# Finding the share of Na replaced by Rb that gives NaF (rock salt) a chosen lattice parameter a

At which share of Na replaced by Rb does the lattice parameter a of NaF (rock salt) equal 5.2878 Å, within 0.0500 Å? Calculations with PBEsol in VASP 6.6.1 settle it. The search is limited to 0, 25, 50, 75 and 100 %. Runs cannot be made at any other setting.

First run: at 25 %, the value is 5.0324 Å.

The value is too low. With only one run, the right direction is unclear. The second run, at 0 %, gives 4.6281 Å.

The last two runs suggest, on a straight line, a setting of about 41 %. The nearest available one is 50 %. At 50 %, the value is 5.2822 Å.

That is close enough to 5.2878 Å. No further runs are needed.

All runs are collected below. The order is the order of calculation.

| share replaced (%) | a (Å) |
|---|---|
| 25 | 5.0324 |
| 0 | 4.6281 |
| 50 | 5.2822 |